Matching a required electron affinity within a set of films with (010) faces

Here is a search problem. Which of these 12 films with (010) faces has an electron affinity of 4.04 eV to within 0.05 eV? We answer it with VASP at the PBE level, one candidate after another. Here is the band gap of each candidate, taken from earlier calculations.

| candidate | crystal structure | film | band gap (eV) |
|---|---|---|---|
| K2TaAgS4(010) | Fddd | 10.1 Å | 1.693 |
| HfO2(010) | P2_1/c | 5.2 Å | 1.909 |
| GaIn3Sb4(010) | Cm | 9.3 Å | 0.659 |
| Sb2Te2Se(010) | Pm | 10.5 Å | 0.316 |
| SiGe2C3(010) | Cm | 9.6 Å | 0.165 |
| Bi2Sb2Te5Se(010) | Cm | 6.4 Å | 0.478 |
| AlIn4As5(010) | Cm | 8.6 Å | 0.958 |
| ZrHf3O8(010) | Cmmm | 6.9 Å | 3.780 |
| BaGa2As2(010) | P2_1/c | 15.2 Å | 0.528 |
| Al4SbAsP2(010) | Cm | 10.1 Å | 0.700 |
| AlIn2AsP2(010) | Imm2 | 12.4 Å | 1.215 |
| Al2GaInP4(010) | Cm | 7.9 Å | 1.445 |

For films with (010) faces, earlier results show the band gap and the electron affinity mostly moving in opposite directions, so a larger band gap suggests a smaller electron affinity. That guides our choice. As a first try we take Al4SbAsP2(010). The calculated electron affinity is 4.52 eV. That's above the target. Next is AlIn2AsP2(010), whose band gap is larger at 1.215 eV, and it gives 3.96 eV. The last two results define a straight line that meets the target at a band gap of around 1.141 eV. The nearest remaining crystal is AlIn4As5(010) (0.958 eV), which gives 4.04 eV. This crystal meets the target, and we have found it after three runs.